The goal is a density of 7.897 g/cm³ for BaSrHf2O6 (P4/mmm), within 0.005 g/cm³. We change the strain along [100] under uniaxial stress and calculate the density with CHGNet 0.3.0+D3(BJ), using the chgnet package. You can run the calculation at -0.8, 0, +0.8 and +1.6 %, but at no other setting.

The search starts at 0 %, with a result of 7.863 g/cm³. So far the result is too low. We use a known fact here: stretching a crystal usually lowers its density. This points to -0.8 %, which gives 7.899 g/cm³. This is close enough to 7.897 g/cm³. We stop after two runs. Between the runs, interpolation gives exactly 7.897 g/cm³ at about -0.756 %.